Finding a crystal of a chosen density among crystals that contain hafnium

A search is made among 12 crystals that contain hafnium for a density of 5.19 g/cm³, within 0.30 g/cm³. One candidate at a time is calculated, with SCAN in VASP.

For guidance, the already known mean atomic mass of every candidate is tabulated below.

| candidate | structure | mean atomic mass (u) |
|---|---|---|
| BaHfN2O8 | P-3m1 | 39 |
| HfPbBi2O6 | Pmm2 | 90 |
| HfRh3 | Cu3Au type | 122 |
| HfTiGe2O8 | P-1 | 42 |
| HfSnO3 | P4mm | 69 |
| BaHfAs2O8 | P-3m1 | 49 |
| HfSnO4 | Cmmm | 60 |
| Ba2ZrHfO6 | P4/mmm | 64 |
| Zr2Hf2O | P4/mmm | 111 |
| HfNbN2 | P-6m2 | 75 |
| HfCo | CsCl type | 119 |
| Hf8C5 | R-3m | 114 |

Among crystals that contain hafnium, a higher mean atomic mass has mostly gone with a higher density in earlier results. The choice is guided by this.

A first calculation, for Zr2Hf2O, gives 10.17 g/cm³. The value lies above the target. A lower mean atomic mass is therefore sought, and HfSnO4, at 60 u, gives 8.20 g/cm³. Too high. Next comes BaHfN2O8, whose mean atomic mass is lower (39 u). Result: 4.93 g/cm³. With this, a crystal matching the target of 5.19 g/cm³ is identified. The search ends here.